Using VASP and PBE, we look for the share of Bi replaced by Sb at which the calculated density of Ba2ZnBi2 (Ibam) equals 5.269 g/cm³, allowing a deviation of 0.060 g/cm³. Keep in mind that runs are available only at 0, 25, 50, 75 and 100 %, so the answer has to be one of these values.

We begin with a run at 75 %, which gives 5.587 g/cm³.

This is too high, and from a single run we cannot tell which way to go, so we make a second run at 100 %. It gives 5.270 g/cm³. The result is within the accepted tolerance, so we can stop.